## Pressure required for a chosen density in CuH4Cl2O2 (Pmna)

At what pressure does the density of CuH4Cl2O2 (Pmna) reach 2.994 g/cm³, within 0.030 g/cm³? We answer this with rev-vdW-DF2 calculations in VASP 6.6.1. Calculations can only be run at the following settings: 0, 2.5, 5 and 7.5 GPa.

At 0 GPa the result is 2.587 g/cm³. At this stage the value is too low. Given that pressure raises the density, the next setting is 5 GPa, at 3.015 g/cm³. This is close enough to 2.994 g/cm³, and the search ends after two runs.